The aim is to find the pressure for which Be4Te3Se (P-4m2) has a density of 5.195 g/cm³, to within 0.020 g/cm³. Calculations with GFN1-xTB, carried out in tblite, serve this purpose. Results can be obtained at 0, 2, 4 and 6 GPa, and at no other settings.

An initial calculation at 0 GPa yields 5.069 g/cm³. It is known that pressure raises the density. As the value at this stage is too low, the search proceeds to 2 GPa, which gives 5.182 g/cm³. The target is thereby reached within the tolerance, and the search closes after two runs.